Which of these 15 crystals of space group R3m that contain phosphorus has an elastic constant C44 of 26 GPa, within 1 GPa? I calculate the elastic constant C44 one candidate at a time, with MACE-MPA-0 in MACE. From previous calculations, the candidates have the following volumes per atom:

```
candidate    volume per atom (Å³)
Al2In3P5                   24.140
Al7As3P4                   21.795
CsScPBr                    30.865
Ga3In4As5P2                26.406
Al2Ga2AsP3                 21.398
V2MnCoP2                   13.235
Al2In3As3P2                25.786
Ga2AsP                     22.205
In5Sb3AsP                  32.807
Al3Ga5As4P4                22.154
CdSnP2                     26.504
Ga5AsP4                    21.409
RbScPBr                    28.410
KScPBr                     27.495
Al5Sb2P3                   23.904
```

My choice follows earlier results for crystals of space group R3m that contain phosphorus, in which the elastic constant C44 is mostly lower where the volume per atom is larger. I start with Ga5AsP4. Its elastic constant C44 comes out at 37 GPa. That is above the target. Next is Al2In3As3P2, with a larger volume per atom of 25.786 Å³. Result: 22 GPa. A linear estimate gives a volume per atom of about 24.619 Å³. Among the remaining candidates, Al2In3P5 is closest with 24.140 Å³. It gives 29 GPa. I found no match. From the results so far and the rule behind the search, the crystal I want should have a volume per atom between 24.140 Å³ and 25.786 Å³, but none of the untried candidates falls in that range. The closest was Al2In3P5, at 29 GPa.